Searching crystals of three elements for a target band gap

We screened 11 crystals of three elements for a band gap of 1.28 eV, within 0.10 eV, by calculating one candidate at a time with RPBE in Quantum ESPRESSO 7.5. Structural relaxation had been performed beforehand with r2SCAN. The mean atomic mass, already known for every candidate, is listed in the following table.

| candidate | structure | mean atomic mass (u) |
|---|---|---|
| Y2Si2O7 | Fd-3m | 31.5 |
| MgHgSe2 | P6_3mc | 95.7 |
| Ca4Bi2O | I4/mmm | 84.9 |
| Hf3TiO8 | I-42m | 59.3 |
| Mg3ZnO4 | Cmmm | 25.3 |
| Au4SnSb | R3 | 171.4 |
| TiGeO4 | P-42_1m | 30.7 |
| Y3CF5 | P-62m | 41.5 |
| HfWN | Cm | 125.4 |
| AlInO3 | R3c | 38.0 |
| TiWN | Cm | 81.9 |

Among crystals of three elements, a higher mean atomic mass had mostly gone with a smaller band gap in earlier results, and this was used to select the next candidate.

First, 3.63 eV was obtained for Mg3ZnO4. As the result was too high, Ca4Bi2O followed, with a higher mean atomic mass of 84.9 u. It gave 0.86 eV. From a straight line through the two latest results, the target was expected near a mean atomic mass of 75.9 u. We therefore calculated TiWN, with 81.9 u, and obtained 0.00 eV. The calculation for TiWN departed from the rule of thumb and moved the result away from the target, showing that more than the mean atomic mass mattered. We continued the search. To raise the result, we selected Y3CF5, whose mean atomic mass of 41.5 u was lower, and obtained 1.31 eV. This crystal was accordingly the one sought, and no further candidates were examined after four runs.